### Picking out a crystal with the right effective electron mass from crystals of space group P-6m2 that contain nitrogen

Which of these 10 crystals of space group P-6m2 that contain nitrogen has an effective electron mass of 0.277 mₑ, to within 0.020 mₑ? To find out, we calculate the effective electron mass for one candidate at a time, using r2SCAN+D3(BJ) in VASP 6.6.1. Here are the candidates together with their minimum direct gaps, taken from earlier calculations.

```
candidate,minimum direct gap (eV)
InBAsN,0.98
Al2GaB3N6,2.07
B2PN,0.58
GaBN2,2.08
AlBPN,1.00
Al2PN,1.66
Al4PN3,1.93
AlB3N4,3.07
AlBAsN,0.85
InBPN,0.98
```

When we choose among the candidates, a pattern from earlier results helps. In crystals of space group P-6m2 that contain nitrogen, those with a larger minimum direct gap mostly also have a larger effective electron mass.

We start with AlB3N4, whose effective electron mass comes out as 0.751 mₑ.

The result is above the target. Moving to a smaller minimum direct gap leads to Al4PN3, whose minimum direct gap is 1.93 eV. The calculation gives 0.259 mₑ.

This falls within the tolerance, so the search is complete after two runs, and this crystal is our answer.